**Screening crystals of space group P-6 that contain germanium by density**

Target: a density of 7.186 g/cm³, within 0.300 g/cm³. Candidates: 9 crystals of space group P-6 that contain germanium. Each is calculated with PET-OMat-S in UPET, one at a time. The candidates and their known mean atomic mass are listed here.

\begin{tabular}{lr}
\hline
candidate & mean atomic mass (u) \\
\hline
Si3Ge3P8 & 39.3 \\
Ni3Ir3Si2Ge & 97.9 \\
Pd6SiGe2 & 90.2 \\
CaZnGeSe3 & 69.2 \\
Zr3Co3SiGe2 & 69.3 \\
Ir3Mo3SiGe2 & 115.3 \\
Nb3Co3Si2Ge & 64.9 \\
SrHfZn6Ge3 & 79.7 \\
Pt6SiGe2 & 149.3 \\
\hline
\end{tabular}

In earlier results for crystals of space group P-6 that contain germanium, mean atomic mass and density mostly rise together. We pick candidates with this in mind. Pd6SiGe2 is calculated first. The density is 9.886 g/cm³. The result exceeds the target. We move to CaZnGeSe3, with a lower mean atomic mass of 69.2 u, and get 4.506 g/cm³. A straight line through the last two results puts the target at a mean atomic mass of about 79.7 u. Of those left, SrHfZn6Ge3 is nearest, with 79.7 u. It gives 7.167 g/cm³. This is the crystal sought. The search ends after three runs.